For TaCoCu (Cmcm), the shear strain between [001] and [010] is changed until the maximum atomic spin moment comes to 0.90 μB, within 0.01 μB. Method: PBEsol. Program: VASP. Runs are available only at 0, +1.5, +3 and +4.5 %.

Starting at 0 % gives 0.71 μB. The first run used the setting at the end of the range, and its value was too low. Only settings on one side remain. The next run uses +1.5 % and gives 0.78 μB.

By a straight line through the last two results, the target lies near +4.1 %. So the next run is at +4.5 %. It gives 0.90 μB. This is within the tolerance. The search ends.